Goal: among 15 crystals of the CsCl type, find one with a maximum zone-centre phonon frequency without LO shift of 500.7 cm⁻¹, within 10.0 cm⁻¹. Maximum zone-centre phonon frequency without LO shift is calculated one candidate at a time with PET-OMAD-S in UPET.

For each candidate, mean nearest-neighbour distance is already known from earlier calculations:

```
candidate  mean nearest-neighbour distance (Å)
MnSi                                     2.397
MgZr                                     3.016
CsI                                      3.899
YAg                                      3.101
GaCo                                     2.460
MgTl                                     3.127
LiAu                                     2.648
AlIr                                     2.589
AlCo                                     2.444
GaRu                                     2.588
BeNi                                     2.239
AlRh                                     2.572
MgAg                                     2.841
AlCu                                     2.559
AuIr                                     2.720
```

Earlier results on crystals of the CsCl type show a trend: where mean nearest-neighbour distance is larger, maximum zone-centre phonon frequency without LO shift is mostly lower. Candidates are chosen with this in mind. Run 1, MgZr: 267.2 cm⁻¹. Result too low. Next candidate MnSi, mean nearest-neighbour distance 2.397 Å, smaller than before. Result 364.6 cm⁻¹. This lies below the target. A crystal with a smaller mean nearest-neighbour distance is tried next: BeNi, at 2.239 Å. The result is 494.9 cm⁻¹. This crystal meets the target within tolerance. The search stops here.